## Searching crystals of space group Pmm2 for a chosen density

Which of 11 crystals of space group Pmm2 has a density of 4.94 g/cm³, within 0.30 g/cm³? We answer this by calculating the density with LDA in SIESTA 5.4.2, one candidate after the other.

We already have the mean atomic mass for all candidates, as listed here.

```
candidate    mean atomic mass (u)
BaCaHf2O6                   63.04
ZrWC2                       74.77
BaSrZr2O6                   50.34
Ca2TiRuO6                   32.51
Mg2ZnHgTe3S                 91.18
Al3Ga3P5N                   38.25
MnFePdPt                   103.07
Sc2TaNbAg4                  99.41
NiRu3                       90.48
TiTlSeO                     86.80
ReWMo2Se8                   99.48
```

For crystals of space group Pmm2, earlier results suggest that the density is mostly higher when the mean atomic mass is higher. The choice of candidates follows this trend.

First up is ReWMo2Se8, with a result of 8.52 g/cm³. Since the value is too high, we pick ZrWC2, whose mean atomic mass is lower at 74.77 u. The calculation gives 10.82 g/cm³. Against the rule of thumb, ZrWC2 takes us further from the target. Clearly other factors matter besides the mean atomic mass, so the search continues. Since the value is too high, we pick Ca2TiRuO6, whose mean atomic mass is lower at 32.51 u. The calculation gives 4.84 g/cm³. This is the crystal the search was looking for.